Question: which of the 13 crystals of space group Pmn2_1 that contain germanium reaches a volume per atom of 16.7 Å³, within 0.2 Å³? It is answered by calculating one candidate at a time with PBE in VASP 6.6.1. Each candidate's mean atomic mass is listed here:

| candidate | mean atomic mass (u) |
|---|---|
| Sc2Ru2SiGe | 65 |
| Ti2Pt2SiGe | 98 |
| Ti2Pd2SiGe | 68 |
| Ti2Ni2SiGe | 52 |
| Si2Ge3Pb | 80 |
| WGeO4 | 53 |
| CoAuGe2 | 100 |
| ZrNiGe2 | 74 |
| Ti2Co2SiGe | 52 |
| MgNi2AgGe2 | 66 |
| GeSnO4 | 43 |
| NiPdGe2 | 78 |
| NiIrGe2 | 99 |

For crystals of space group Pmn2_1 that contain germanium, earlier results suggest that a higher mean atomic mass mostly comes with a larger volume per atom. The candidates are picked with this in mind. For WGeO4, the first candidate, the calculation gives 10.6 Å³. Since the value is too low, the search moves to a higher mean atomic mass. The choice is Si2Ge3Pb (80 u), which gives 25.2 Å³. From the last two results, a linear estimate points to a mean atomic mass of about 64 u. Of the remaining crystals, Sc2Ru2SiGe, at 65 u, is nearest. It gives 16.6 Å³. The search therefore ends here, after three runs, with the crystal that reaches 16.7 Å³.